Goal: find the biaxial strain in the (100) plane at which the density of ZrHf2TiN4 (P2/m) reaches 10.18 g/cm³, within 0.02 g/cm³. Calculations with MACE-MPA-0 in MACE answer this. We can run at -2, -1, 0, +1 and +2 %, nothing in between.

A first calculation at 0 % yields 10.07 g/cm³.

Next run: -2 %, chosen because the value is too low and stretching a crystal usually lowers its density. It gives 10.30 g/cm³.

A straight line through the last two runs reaches the target at about -1.0 %. The nearest available setting is -1 %, which gives 10.18 g/cm³.

Target reached within the tolerance after three runs, so no further runs are needed.